## Finding the biaxial strain in the (10-10) plane that gives GaIn2AsP2 (P3m1) a chosen volume per atom

The target is a volume per atom of 25.18 Å³ for GaIn2AsP2 (P3m1), within 0.05 Å³, and the variable to adjust is the biaxial strain in the (10-10) plane. Each run was a calculation with PET-OMAD-S in UPET. Only a fixed set of settings was available for the calculations, namely 0, +1, +2 and +3 %, so the answer has to be one of these.

Starting at 0 % gives a value of 24.54 Å³. It is known that stretching a crystal usually gives it more volume. As the result up to this point was too low, this pointed towards +2 %, which gave 25.16 Å³. Since this is within the tolerance, the search stopped at this point, having taken two runs.